I want the basal-plane lattice thermal conductivity at 300 K of ScGaN2 (R-3m) to come to 14.45 W/(m K), within 0.60 W/(m K), and I search for the pressure that achieves this with PBEsol calculations in Quantum ESPRESSO. Keep in mind that the calculations cover just 0, 4, 8 and 16 GPa. Values in between were not computed.

My first run, at 8 GPa, gives 17.18 W/(m K). Too high, but from one point I do not know which way to move. A second run at 0 GPa gives 11.68 W/(m K).

Drawing a straight line through the last two results, I expect the target near 4.0 GPa. I run the closest available setting, 4 GPa, and get 14.38 W/(m K). This meets the target of 14.45 W/(m K) within the tolerance, and the search stops.